This section shows how to search a set of 9 crystals that contain tin for a formation energy of −0.454 eV/atom, within 0.030 eV/atom. The formation energy of each candidate is calculated in turn with PBE+D3(BJ) in GPAW 26.7.0.

The table below lists the mean nearest-neighbour distance of each candidate, as known from earlier calculations.

| candidate | mean nearest-neighbour distance (Å) |
|---|---|
| HfSnSe2S2 (Cm) | 2.582 |
| TiTaSnS6 (P3m1) | 2.484 |
| Sn2Se3S (Cm) | 2.662 |
| SnTeS (P-6m2) | 2.852 |
| ZrHfSnSe6 (P3m1) | 2.691 |
| ZrHfSnS6 (P3m1) | 2.558 |
| SnSe2 (P6_3mc) | 2.727 |
| ReSnSe2S2 (P3m1) | 2.558 |
| VSnTe4 (P-3m1) | 2.829 |

For crystals that contain tin, earlier results suggest a simple rule: where the mean nearest-neighbour distance is larger, the formation energy is mostly higher as well. We let this rule guide the search.

We begin with ZrHfSnS6. Its formation energy comes out as −1.316 eV/atom. The result lies below the target. We therefore turn to VSnTe4, which has a larger mean nearest-neighbour distance of 2.829 Å, and obtain −0.152 eV/atom. Assuming a straight line through the two most recent points, the target should correspond to a mean nearest-neighbour distance of about 2.759 Å. We therefore calculate SnSe2, whose mean nearest-neighbour distance of 2.727 Å is closest, and obtain −0.373 eV/atom. The last two results define a straight line, which reaches the target at a mean nearest-neighbour distance of approximately 2.690 Å. The remaining candidate nearest to this is ZrHfSnSe6, with 2.691 Å, and it gives −1.017 eV/atom. At this point the search has no crystal to propose. With −0.454 eV/atom as the goal, the results so far and the rule we followed indicate a mean nearest-neighbour distance between 2.691 Å and 2.727 Å for the wanted crystal. None of the remaining candidates has a value in that range. For reference, the closest result was that of SnSe2, at −0.373 eV/atom.